We search for the biaxial strain in the (10-10) plane that brings the volume per atom of BaZrPI (R3m) to 27.49 Å³, with a tolerance of 0.03 Å³. Each run uses PBEsol in VASP. The calculations can be set up for the following settings and no others: -2.4, -1.6, -0.8 and 0 %.

We start at -0.8 % and obtain 27.97 Å³.

It is known that stretching a crystal usually gives it more volume. The value so far is too high, so the next run uses -1.6 %, with a result of 27.75 Å³.

The linear estimate from the last two runs is about -2.55 %. We use the closest setting, -2.4 %, and get 27.51 Å³.

This falls within the tolerance. The search is complete after three runs.

Below, the runs described above are listed in the order they were made.

| strain (%) | volume per atom (Å³) |
|---|---|
| -0.8 | 27.97 |
| -1.6 | 27.75 |
| -2.4 | 27.51 |